**Selecting from crystals that contain phosphorus by volume per atom**

Task: find which of 14 crystals that contain phosphorus had a volume per atom of 26.339 Å³, within 0.400 Å³. The volume per atom was calculated with PBE in the unnamed plane-wave code, one candidate at a time. Known beforehand, the mean atomic mass of each candidate is listed below.

```
candidate	structure	mean atomic mass (u)
PN	Pnma	22.49
Sb3P2	R-3m	85.45
CsSi6P8	Fm-3m	36.61
ZrP3	Cu3Au type	46.04
GaInP2	Immm	61.62
GaP2	I4_122	43.89
Na2P3	R-3m	27.78
AlP	zinc blende	28.98
Sc3SbP2	P-3m1	53.10
BaZnPF	P4/nmm	63.17
Ga2PN	I-42d	46.11
Al3P2	P-3m1	28.58
LiGe2P3	P6/mmm	40.85
GaIn3P2	P4/mmm	79.36
```

The next candidate was chosen using earlier results for crystals that contain phosphorus, in which a higher mean atomic mass mostly came with a larger volume per atom.

Started with CsSi6P8, which gave 22.155 Å³.

Since the value was too low, the next candidate needed a higher mean atomic mass. GaInP2, at 61.62 u, was run and gave 26.658 Å³.

The value fell within the tolerance, so the search ended with this crystal.